At which biaxial strain in the (0001) plane does the volume per atom of W2Mo2Se7S (P3m1) come to 20.26 Å³, within 0.03 Å³? Calculations with rev-vdW-DF2 in VASP 6.6.1 are used to answer this. Calculations are available only at the following settings: 0, +0.5, +1 and +1.5 %.

At 0 %, the first run yields 20.20 Å³. It is known that stretching a crystal usually gives it more volume. As the value was too low, the search moved to +0.5 %, and the result was 20.36 Å³. The target of 20.26 Å³ falls between the results for 0 % and +0.5 %, which are neighbouring settings. Both results miss it by more than the tolerance. The nearest is 0 %, which gives 20.20 Å³. On a straight line between the two, the target corresponds to roughly +0.19 %.